The minimum direct gap of WMoSe2S2 (P3m1) is to reach 1.360 eV within 0.020 eV. The biaxial strain in the (0001) plane needed is found by calculations with rSCAN in GPAW. The structures used had been relaxed with PBE+D3(BJ). Runs are possible only at 0, +1.5, +3 and +4.5 %.

Run 1 at +3 %: 1.212 eV. Too low. One run does not show which way to go, so a second run at +4.5 %: 1.088 eV. The last two runs, joined by a straight line, put the target near +1.2 %. At +1.5 %, the closest setting available: 1.356 eV. That matches 1.360 eV within tolerance, and the search stops here, after three runs.